Screening crystals of space group R3m that contain sulfur for a given minimum direct gap

Which of 11 crystals of space group R3m that contain sulfur has a minimum direct gap of 3.6 eV, within 0.1 eV? The minimum direct gap is calculated with HSEsol in VASP, one candidate at a time. Geometries come from a prior relaxation with r2SCAN.

Each candidate comes with a known mean atomic mass:

| candidate | mean atomic mass (u) |
|---|---|
| MgCdS2 | 50.21 |
| ZnAlAsS | 49.84 |
| Cd5Te4S | 110.45 |
| Cd5Se2S3 | 81.62 |
| ZnHgTeS | 106.41 |
| Mg5Se2S3 | 37.56 |
| InCdSbS | 95.26 |
| Cd2SnPb2S5 | 91.82 |
| Cd2Hg3Se2S3 | 108.07 |
| Tl3AsS3 | 112.03 |
| AlCdSbS | 73.30 |

The choice rests on earlier results for crystals of space group R3m that contain sulfur, in which a higher mean atomic mass mostly comes with a smaller minimum direct gap.

1. The search starts with ZnHgTeS, which gives 0.5 eV.
2. Too low, so the search moves to a lower mean atomic mass. Mg5Se2S3, at 37.56 u, gives 3.6 eV.

It is therefore the crystal that was sought, and no further candidates need checking.